The question was what strain along [010] under uniaxial stress brings the volume per atom of Pd3Rh3Bi5Sb (Cm) to 21.980 Å³, give or take 0.010 Å³. I searched for the answer with MACE-MPA-0 in MACE. The settings available to me are -1.2, 0, +1.2 and +2.4 %, and nothing in between.

My first run, at 0 %, gave 21.951 Å³. The value so far was too low. Since stretching a crystal usually gives it more volume, I knew which side to go to, and the next run at +1.2 % gave 22.012 Å³. I could not find a setting within the tolerance. The target, 21.980 Å³, lies between what I got for 0 % and for +1.2 %, which are next to each other in the list. 0 % is closer, with 21.951 Å³, and linear interpolation suggests the target would be reached near +0.6 %.